### Target minimum direct gap in crystals of space group P3m1

Which of 10 crystals of space group P3m1 has a minimum direct gap of 4.1 eV, within 0.1 eV? We calculate the minimum direct gap for one candidate at a time with r2SCANh in VASP 6.6.1. Structure relaxation was done with PBE+D3(BJ) prior to the calculations listed here.

Known mean atomic mass of each candidate:

```
candidate    mean atomic mass (u)
SnSeS                       76.58
GaIn3Se2S2                  79.53
Zn2PI                       72.16
Zn2SbI                      94.86
LaAlO3                      42.78
CuSbPBr                     74.05
AlBiO3                      56.79
YAlO3                       32.78
Mo4Te2Se3S3                 81.01
Zn2AsI                      83.15
```

The search relies on a rule for crystals of space group P3m1. From earlier results, those with a higher mean atomic mass mostly show a smaller minimum direct gap.

The first candidate is YAlO3. Its minimum direct gap comes out as 4.6 eV. The result is above the target. Next is LaAlO3, whose mean atomic mass is higher, at 42.78 u. It gives 4.1 eV. This crystal meets the target of 4.1 eV. The search ends here.